To identify which of 16 crystals that contain calcium had a bulk modulus of 64.2 GPa within 4.0 GPa, the candidates were calculated individually with PBEsol in VASP. Values of the volume per atom for each candidate were available from earlier calculations and are listed in the following table.

| candidate | structure | volume per atom (Å³) |
|---|---|---|
| CaS | rock salt | 22.41 |
| CaMgO4 | P2_1/c | 11.03 |
| CaAuAs | half-Heusler | 22.75 |
| CaMg2CdS4 | Cm | 24.90 |
| CaHfN2 | P4/nmm | 15.43 |
| BaCaZr2O6 | Pmm2 | 14.40 |
| CaCd2C3N6 | C2/m | 13.46 |
| Ca2MgSe3 | P-3m1 | 23.57 |
| Ca2MgS3 | P-3m1 | 20.65 |
| Ca3La3CdPb | R-3m | 31.27 |
| CaSeO4 | I4_1/a | 12.34 |
| CaMgO2 | P4/mmm | 11.76 |
| CaAl2Se4 | I-4 | 25.30 |
| Ca2BiSbO6 | C2/m | 13.92 |
| CaAlAsO | P6_3mc | 18.37 |
| CaRu2P2 | I4/mmm | 15.67 |

In earlier results for crystals that contain calcium, crystals whose volume per atom was larger mostly had a lower bulk modulus. Candidates were chosen with this in mind.

1. The first calculation, for BaCaZr2O6, yielded 140.7 GPa.
2. As the value exceeded the target, the next candidate was CaAl2Se4, whose volume per atom was larger at 25.30 Å³. The result was 28.9 GPa.
3. By a linear estimate from the two latest results, the target corresponds to a volume per atom of about 21.86 Å³. The closest remaining candidate, CaS at 22.41 Å³, yielded 61.6 GPa.

The crystal was therefore the one sought, and the search concluded.